In this example we wanted to know at which biaxial strain in the (100) plane the in-plane stress of AlGa4InAs2P4 (Cm) reached 1.537 GPa, within 0.300 GPa. We answered this with GFN1-xTB calculations in tblite 0.8.0. We restricted ourselves to -2, -1, +1 and +2 %, because no calculations could be carried out at any other setting.

We started at +2 % and got 2.633 GPa. We were too high at this stage. Since more stretching needs more tensile stress, we moved to +1 %, on the side that should correct this. That run gave 1.369 GPa. That was close enough, and the search ended here.